For La2ScAlO6 (P4/mmm), which pressure brings the volume per atom to 12.280 Å³, within 0.020 Å³? We calculate it with MACE-MPA-0, using MACE 0.3.16. The settings we can actually compute are 0, 2, 4 and 6 GPa, and no others.

The first calculation is at 4 GPa, and it gives 12.026 Å³. So far the result is too low. The physics helps here: pressure lowers the volume per atom. Following that, we run 2 GPa and obtain 12.155 Å³.

A straight line through the last two runs reaches the target at about 0.1 GPa. The nearest available setting is 0 GPa, and it gives 12.290 Å³. That is inside the tolerance. No further runs are needed.